For NbCl4 (C2/m), the pressure is sought at which the lattice parameter c equals 8.0823 Å within 0.0100 Å. All runs use PBE+D3(BJ) in GPAW 26.7.0. Calculations are available only at the following settings: 0, 0.5, 1 and 2 GPa.

At 0 GPa, the starting point, the result is 8.1599 Å. It is known that pressure usually shortens the lattice parameters. With the current value too high, the next run uses 0.5 GPa and yields 8.0889 Å. Here the result is close enough to 8.0823 Å to fall within the tolerance, which ends the search.